A target maximum zone-centre phonon frequency without LO shift among crystals of three elements

The aim of this search is to find which of 11 crystals of three elements has a maximum zone-centre phonon frequency without LO shift of 442 cm⁻¹, within 20 cm⁻¹. The maximum zone-centre phonon frequency without LO shift is calculated with PBEsol in the unnamed code for one candidate at a time. Earlier calculations give the volume per atom for each candidate, as shown in the following table.

```
candidate	volume per atom (Å³)
Na2IF (R-3m)	22.004
AlCuAg2 (Pmm2)	14.872
Zn4CdS5 (R3m)	20.228
W2Si3Ge (Cmmm)	13.739
RbYTe2 (P6_3/mmc)	35.897
ZnTe2O5 (Pbcn)	14.461
BaZrS3 (P6_3/mmc)	24.329
NaCd4P3 (R-3m)	22.103
Li2PdO2 (Immm)	10.225
InAuPd2 (P3m1)	16.835
Si3SnO8 (Immm)	8.924
```

Among crystals of three elements, earlier results show that those with a larger volume per atom mostly have a lower maximum zone-centre phonon frequency without LO shift. This trend guided the choice of candidates.

For Li2PdO2, the first candidate, the maximum zone-centre phonon frequency without LO shift is 608 cm⁻¹. With the result too high, AlCuAg2 is chosen next for its larger volume per atom of 14.872 Å³. It gives 272 cm⁻¹. The last two results define a straight line that reaches the target at a volume per atom of about 12.521 Å³. Of the candidates not yet calculated, W2Si3Ge (13.739 Å³) is closest, and its result is 438 cm⁻¹. This value meets the target within the tolerance, so this crystal is the one being looked for.